This section looks for a density of 3.078 g/cm³, within 0.300 g/cm³, among 8 crystals of three elements. We compute the density of each candidate separately, with PBE in GPAW 26.7.0. The mean atomic mass of each candidate is already known. The table lists it.

```
candidate,mean atomic mass (u)
Al2CS (R3m),25
In3Pt3Sn2 (Pmm2),146
InAgSn (Cm),114
KCu7O4 (C2/m),46
NaAlGe (P4/nmm),41
HfBrCl (P4/nmm),98
TiTaRu4 (F-43m),106
WSiGe (Cmcm),95
```

Earlier results for crystals of three elements show that those with a higher mean atomic mass mostly have a higher density. This guides the choice of candidate.

For HfBrCl, the first candidate, the density is 7.316 g/cm³. Since the result is too high, KCu7O4 comes next. Its mean atomic mass of 46 u is lower. The calculation gives 5.005 g/cm³. Too high. The next candidate should have a lower mean atomic mass. Al2CS, at 25 u, gives 2.584 g/cm³. The last two results define a straight line. It meets the target at a mean atomic mass of about 29 u. NaAlGe, at 41 u, is nearest among those left. It yields 3.113 g/cm³. This meets the target of 3.078 g/cm³, so the search ends here.